# TaVN2 (Amm2): biaxial strain in the (001) plane required for a specified volume per atom

The task is to find the biaxial strain in the (001) plane at which the volume per atom of TaVN2 (Amm2) reaches 10.08 Å³, within 0.02 Å³. Each run is a PET-OMat-S calculation in UPET 0.3.1. Calculations can be performed at -0.8, 0, +0.8 and +1.6 % only.

A first calculation at -0.8 % gives 9.73 Å³. The result is too low, and because stretching a crystal usually gives it more volume, the search moves to +0.8 %. This run gives 9.97 Å³.

From the last two runs, a linear estimate places the target at about +1.53 %. At +1.6 %, the nearest setting available, the result is 10.09 Å³. With this result inside the tolerance, the workflow finishes after three runs.